# Finding the pressure that gives Si2N2O (Cmc2_1) a target lattice parameter c

At what pressure does Si2N2O (Cmc2_1) reach a lattice parameter c of 4.72 Å, to within 0.01 Å? Calculations with PET-OMAD-S in UPET can settle this. The choice is limited to 0, 4, 8 and 12 GPa, so any answer has to be one of those.

A first calculation at 0 GPa comes out at 4.87 Å. At this point the result is too high. The physics helps here: pressure usually shortens the lattice parameters. So 4 GPa is the sensible next step, and it returns 4.82 Å. A straight line through the last two runs reaches the target at about 12.0 GPa. The nearest available setting is 12 GPa, which gives 4.72 Å. That is within the tolerance, so the search stops here.